This section determines the thickness of a film with (0001) faces at which the electron affinity of AlGaO3 (R-3) reaches 2.938 eV, within 0.010 eV. The question is answered by calculations with PBEsol in Quantum ESPRESSO 7.5. Results can be obtained at 4.4, 8.8, 13.3 and 17.7 Å, and at no other settings.

The first run, at 17.7 Å, gives 2.850 eV.
The search began at the edge of the range of settings, where the computed value proved too low. All remaining candidates lie on a single side, and among them 8.8 Å is examined next, with a result of 2.937 eV.
With this result the target of 2.938 eV is met within the tolerance, and the search is complete.